### Locating the pressure at which Zr2HfO6 (P-3m1) attains a target change in volume per atom

This study identifies, by calculation, the pressure required for the change in volume per atom of Zr2HfO6 (P-3m1) to equal -3.8 % within 0.1 %. All runs use MACE-MPA-0 as implemented in MACE. The search is restricted to the discrete settings 2.5, 5, 7.5 and 10 GPa.

An initial run at 7.5 GPa yields -2.9 %. With the result too high and only one point available, the trend cannot be inferred, so we also calculate at 5 GPa, obtaining -2.0 %. A linear estimate from the two latest runs gives approximately 10.0 GPa. Running at the nearest available setting, 10 GPa, yields -3.8 %. Agreement with -3.8 % is thus achieved within the tolerance, concluding the search after three runs.